### Finding a wanted maximum gap near the Fermi level among bismuth-doped crystals

Which of 12 bismuth-doped crystals has a maximum gap near the Fermi level of 2.264 eV, to within 0.100 eV? We calculate the maximum gap near the Fermi level one candidate at a time with r2SCAN in VASP 6.6.1. For each candidate the distance to the site's neighbours is already known from earlier calculations:

\begin{tabular}{lrrr}
\hline
candidate & crystal structure & defect & mean distance to neighbours (Å) \\
\hline
CaSiO3 & cubic perovskite & Bi-doped, cell of 40 atoms & 2.0443 \\
K2CdSe2O6 & R-3m & Bi-doped, cell of 44 atoms & 2.0028 \\
BaAg2SnS4 & I222 & Bi-doped, cell of 32 atoms & 2.6655 \\
ZrTiO4 & P2/c & Bi-doped, cell of 24 atoms & 2.3744 \\
Sn4Se3S5 & R3m & Bi-doped, cell of 24 atoms & 2.7978 \\
Hf2CN4 & P-3m1 & Bi-doped, cell of 28 atoms & 2.2372 \\
PtS & P4\_2/mmc & Bi-doped, cell of 32 atoms & 2.6813 \\
CdPbTeS & R3m & Bi-doped, cell of 28 atoms & 3.0540 \\
CdSe & zinc blende & Bi-doped, cell of 32 atoms & 2.8472 \\
Ca2Nb2O7 & Fd-3m & Bi-doped, cell of 44 atoms & 2.2732 \\
K2SnAs2 & Ibam & Bi-doped, cell of 30 atoms & 2.8014 \\
Li2Cu2TeSe & P4mm & Bi-doped, cell of 24 atoms & 2.7887 \\
\hline
\end{tabular}

For bismuth-doped crystals, earlier results suggest that as the distance to the site's neighbours rises, the maximum gap near the Fermi level tends to fall. That helps in choosing which candidate to try. Our first choice is Bi-doped K2SnAs2, with a result of 0.593 eV. Too low, so we pick a smaller distance to the site's neighbours. For Bi-doped Ca2Nb2O7, with 2.2732 Å, we get 1.996 eV. Linear estimation from the last two results points to a distance to the site's neighbours of about 2.1723 Å. Next is Bi-doped Hf2CN4, closest at 2.2372 Å, giving 2.279 eV. This crystal meets the target of 2.264 eV, so the search stops after three runs.